**Adjusting biaxial strain in the (001) plane to reach a chosen strain normal to the plane in ZrNiSn (half-Heusler)**

I wanted to find the biaxial strain in the (001) plane at which the strain normal to the plane of ZrNiSn (half-Heusler) reaches 0.6 %, within 0.1 %, using LDA calculations in CP2K. Only the settings -2, -1, +1 and +2 % are open to me for calculations.

I began with a run at +2 %, which gave -1.1 %. So far the result is too low. It is known that a crystal that is stretched in a plane usually gets thinner across it. On that basis I continued with +1 %, which gave -0.5 %. From a straight line through the last two runs I expected the target near -0.8 %. The run at -1 %, the nearest setting, gave 0.6 %. The result lies within the tolerance of the target, so no further runs are needed.

Below I list the complete set of runs described so far, ordered as they were made.

```
strain (%)  normal strain (%)
2                        -1.1
1                        -0.5
-1                        0.6
```